This search targets an effective hole mass of 1.1 mₑ (within 0.1 mₑ) among 12 crystals of space group Amm2. I calculate candidates one by one with r2SCAN in VASP 6.6.1.

From earlier calculations, I have the following values of band gap for the candidates.

| candidate | band gap (eV) |
|---|---|
| Li8GeSnO8 | 3.9 |
| KLaHf2O6 | 4.1 |
| Be3CdSeS3 | 2.0 |
| ZrTiAl4O10 | 3.6 |
| Sc4ZrHfO10 | 5.1 |
| KYHf2O6 | 4.6 |
| KScHf2O6 | 3.9 |
| MgZn2CdS4 | 2.4 |
| RbScHf2O6 | 3.9 |
| HfPbO3 | 3.1 |
| Sr2NbBiO6 | 3.6 |
| CaHf2PbO6 | 3.8 |

I guide the selection by a trend seen in earlier results for crystals of space group Amm2: a larger band gap mostly comes with a larger effective hole mass.

1. I begin with Be3CdSeS3 and find an effective hole mass of 0.5 mₑ.
2. Since the value is too low, the next candidate should have a larger band gap. I take HfPbO3 (3.1 eV), which yields 0.6 mₑ.
3. The value lies below the target, so I select Li8GeSnO8, with a larger band gap of 3.9 eV. I find 1.6 mₑ.
4. Too high. A crystal with a smaller band gap comes next, namely ZrTiAl4O10 at 3.6 eV, which gives 1.1 mₑ.

This crystal matches the target of 1.1 mₑ within the tolerance, so it is the one I was looking for. The search took four runs.